For Ni (fcc), which thickness of a film with (111) faces brings the density of states near the Fermi level to 1.79 states/eV per atom, give or take 0.01 states/eV per atom? We find out by running PBEsol in VASP 6.6.1. Before these calculations, the crystal structures were relaxed with a different method, LDA. Only the settings 4, 5.9, 7.9 and 9.9 Å can actually be computed here.

Our first calculation is at 7.9 Å, and it gives 1.72 states/eV per atom.

Too low so far. A second run at 5.9 Å, to learn the direction, gives 1.79 states/eV per atom.

That meets the target, so we stop after two runs.